The target is a band gap of 2.23 eV, with a tolerance of 0.10 eV. There are 12 crystals that contain tantalum to choose from. Each band gap comes from a WC calculation in Quantum ESPRESSO 7.5. The structures used here come from an earlier relaxation with PBE. For every candidate, the mean atomic mass is already available. The list follows.

<table>
<tr><th>candidate</th><th>mean atomic mass (u)</th></tr>
<tr><td>Sc2TaNbO8 (C2)</td><td>40.98</td></tr>
<tr><td>YScTaNbO8 (C2)</td><td>44.64</td></tr>
<tr><td>TaAlO4 (Pbcn)</td><td>45.32</td></tr>
<tr><td>Ta2SiGe (Pmmm)</td><td>115.65</td></tr>
<tr><td>LaTaO4 (Cmmm)</td><td>63.98</td></tr>
<tr><td>TaNbO5 (Pmn2_1)</td><td>50.55</td></tr>
<tr><td>YTaO4 (P2/c)</td><td>55.64</td></tr>
<tr><td>TaAlO4 (Cmc2_1)</td><td>45.32</td></tr>
<tr><td>TaNbP2 (P-6m2)</td><td>83.95</td></tr>
<tr><td>TaNbC2 (P-6m2)</td><td>74.47</td></tr>
<tr><td>Ti2Ta2CN (Cmmm)</td><td>80.61</td></tr>
<tr><td>Ba2TaGaO6 (P4/mmm)</td><td>62.13</td></tr>
</table>

For crystals that contain tantalum, earlier data link mean atomic mass and band gap in opposite directions. A higher mean atomic mass mostly comes with a smaller band gap. The search follows this link.

The first candidate is Ta2SiGe. Its band gap comes out as 0.00 eV. The last result is too low. A lower mean atomic mass should help, so TaNbP2 (83.95 u) is calculated. It gives 0.00 eV. The value falls short of the target. The search moves to a lower mean atomic mass. YTaO4 has 55.64 u and gives 4.02 eV. A straight line through the last two results puts the target at a mean atomic mass of about 68.25 u. Of the crystals left, LaTaO4 comes nearest, with 63.98 u. It gives 2.33 eV. This matches the target of 2.23 eV within the tolerance. The search ends with this crystal.